## Search over shear strain between [100] and [001] for a target mean nearest-neighbour distance in NbAs (I4_1md)

Calculations with r2SCAN in GPAW serve to locate the shear strain between [100] and [001] at which NbAs (I4_1md) reaches a mean nearest-neighbour distance of 2.618 Å, within 0.001 Å. Only the settings 0, +0.75, +1.5 and +2.25 % were available for the runs.

The first run, at 0 %, gives 2.624 Å. A value above the target came from the very first run, which used an extreme setting. Only the settings on the opposite side are left, and +0.75 % is tried next, giving 2.621 Å. Drawing a straight line through the last two results puts the target at about +1.50 %. Of the available settings, +1.5 % is nearest, and it gives 2.618 Å. With this value inside the tolerance, the search stops after three runs.

For reference, each run described above appears in the following table, in order of execution.

| strain (%) | mean nearest-neighbour distance (Å) |
|---|---|
| 0 | 2.624 |
| 0.75 | 2.621 |
| 1.5 | 2.618 |